# Finding the biaxial strain in the (001) plane that gives Ga2NiPt (P4/mmm) the wanted volume per atom

At what biaxial strain in the (001) plane does the volume per atom of Ga2NiPt (P4/mmm) come to 13.34 Å³, within 0.01 Å³? This is settled by calculations with VASP using PBEsol. Because runs can be performed only at -1.2, 0, +1.2 and +2.4 %, the discussion that follows is confined to these settings.

At 0 %, the initial calculation yields 13.30 Å³.
The result so far was too low, and since stretching a crystal usually gives it more volume, the next run used +2.4 %, which gave 13.42 Å³.
Linear estimation from the two most recent results places the target near +0.8 %. The closest setting on offer is +1.2 %, where the result is 13.34 Å³.
This value is within the tolerance of the target, so no further runs were needed, and the search was complete after three runs.

The runs described above are collected in the following table in the order in which they were carried out.

| strain (%) | volume per atom (Å³) |
|---|---|
| 0 | 13.30 |
| 2.4 | 13.42 |
| 1.2 | 13.34 |